At which biaxial strain in the (100) plane does Pt3SnSe8 (C2/m) reach a density of 8.74 g/cm³, within 0.01 g/cm³? Runs with PBE+D3(BJ) in VASP 6.6.1 answer this. The available settings are -1, 0, +1 and +2 %, and no others can be run.

First run at -1 % gives 8.80 g/cm³.

As stretching a crystal usually lowers its density, a value that is too high calls for a step toward +1 %. That run gives 8.74 g/cm³. Close enough to the target of 8.74 g/cm³. Search finished.